### Searching crystals that contain platinum for a crystal with a given Debye temperature

This report follows a search among 11 crystals that contain platinum. The target is a Debye temperature of 175.74 K within 10.00 K, and we calculate each candidate with PET-OMat-S in UPET 0.3.1.

Each candidate comes with a known mean atomic mass, listed below.

```
candidate    structure  mean atomic mass (u)
Ni6PdPt         P4/mmm                  81.7
Cu4Pt             R-3m                  89.9
Na2Pt         P6_3/mmc                  80.4
AuPt7            Fm-3m                 195.3
Al6Co3PtRu2     P4/mmm                  61.3
Co2Pt2SiGe          Pm                 101.5
Rb2Pt3Se2S2       Cmmm                 108.7
Fe5Ni2Pd2Pt       P4mm                  80.5
Fe2NiPt           C2/m                  91.4
Ni3PtSiGe         P3m1                  78.6
NiPtIr2Si4          Pm                  93.8
```

For crystals that contain platinum, earlier results show that the Debye temperature mostly falls as the mean atomic mass rises, with a higher mean atomic mass giving a lower Debye temperature. This steers the search.

1. Our first calculation, for Cu4Pt, yields a Debye temperature of 327.89 K.
2. Too high. We therefore turn to Rb2Pt3Se2S2, whose mean atomic mass is higher at 108.7 u, and obtain 100.20 K.
3. The linear estimate through the last two points is a mean atomic mass of 102.5 u. The nearest candidate still open is Co2Pt2SiGe, with 101.5 u. The result is 276.92 K.

After three runs, the search stops here. The results point to a mean atomic mass between 101.5 u and 108.7 u for the wanted crystal, yet no untried candidate lies in that interval. The nearest value comes from Rb2Pt3Se2S2, with 100.20 K.